## How the pressure must be set to reach the wanted density in La2SO2 (P-3m1)

Find the pressure that brings the density of La2SO2 (P-3m1) to 5.739 g/cm³ within 0.020 g/cm³. Calculations use PBE in CP2K 2026.2. We may carry out runs at 0, 2, 4, 6 and 8 GPa and at no intermediate or additional settings.

We start at 0 GPa and obtain 5.639 g/cm³. So far the result is too low, and pressure raises the density. This points to 4 GPa, where we obtain 5.852 g/cm³.

A linear estimate from the last two runs puts the target near 1.9 GPa. We take the closest setting, 2 GPa, and obtain 5.749 g/cm³. This falls within the tolerance, which ends the search.